The aim is to find the strain along [100] under uniaxial stress at which InCd3 (Immm) has a mean nearest-neighbour distance of 2.89 Å, within 0.01 Å. The runs use PBEsol in GPAW. The possible settings are -1.6, -0.8, 0, +0.8 and +1.6 %. Values between them were not calculated.

A first calculation at 0 % yields 2.91 Å.

The result so far was too high. Since stretching a crystal usually moves its atoms apart, the next run used -1.6 %. It gave 2.86 Å.

By a linear estimate, the target lies at about -0.64 %. The run is made at -0.8 %, the nearest possible setting. It yields 2.89 Å.

This is within the tolerance, and the search ended.